Using PBE+D3(BJ) in CP2K 2026.2, we search for the biaxial strain in the (100) plane at which the strain normal to the plane of Sb4Te3S3 (C2/m) equals 0.85 % within 0.20 %. In this exercise, calculations are limited to -1.5, -0.75, +0.75 and +1.5 %.

Our first run is at −1.5 %. The result is 1.50 %.
At this point the result is too high, and a crystal that is stretched in a plane usually gets thinner across it. The search therefore continues with −0.75 %, which yields 0.77 %.
We are within the tolerance now, so the search stops here after two runs.